Search for the strain along [001] under uniaxial stress that brings the volume per atom of AlIn2N3 (Imm2) to 13.589 Å³, within 0.008 Å³, using PBEsol calculations in VASP. Only -3.6, -2.4, -1.2 and 0 % can be run, and nothing else is available.

Run 1, at 0 %, gives 13.612 Å³.

−2.4 % next, because the value is too high and stretching a crystal usually gives it more volume. Result: 13.537 Å³.

The last two runs, joined by a straight line, meet the target at roughly −0.7 %. Using −1.2 %, the nearest available, gives 13.574 Å³.

Between −1.2 % and 0 % there is no further setting, and the target of 13.589 Å³ sits between them. Neither result is within tolerance. Nearest: −1.2 %, giving 13.574 Å³. Interpolating linearly gives about −0.7 %.